Finding the thickness of a film with (110) faces that gives InN (zinc blende) the wanted electron affinity

The goal is an electron affinity of 4.72 eV for InN (zinc blende), within 0.02 eV. We vary the thickness of a film with (110) faces and calculate each setting with HSE06 in VASP. A relaxation with PBEsol provides the crystal structures for these calculations. The workflow accepts only 5.3, 7.1, 8.8 and 10.6 Å as settings, so the answer has to come from this list.

We start at 5.3 Å and get 4.41 eV. We begin at the edge of the range and get a value that is too low. This leaves one direction open, so we continue with 7.1 Å and obtain 4.53 eV. The last step goes the right way but not far enough, so we continue to 8.8 Å. It gives 4.66 eV. The direction is right but the step falls short. A run at 10.6 Å gives 4.73 eV. That is close enough to the target of 4.72 eV, and the search ends.